The aim is to find the pressure that brings the lattice parameter a of TiCoSb (half-Heusler) to 5.748 Å, with a tolerance of 0.003 Å. Runs were done with PBEsol in the unnamed plane-wave code. Only a fixed set of settings can be used for the runs, namely 0, 2, 4 and 6 GPa.

At 0 GPa, a value of 5.818 Å is obtained.
The value so far is too high. Since pressure usually shortens the lattice parameters, the next run uses 4 GPa, which gives 5.771 Å.
From a straight line through the two most recent results, the target should be met near 6.0 GPa. The run was made at 6 GPa, the nearest possible setting, giving 5.750 Å.
With this, the tolerance is satisfied and the search was stopped.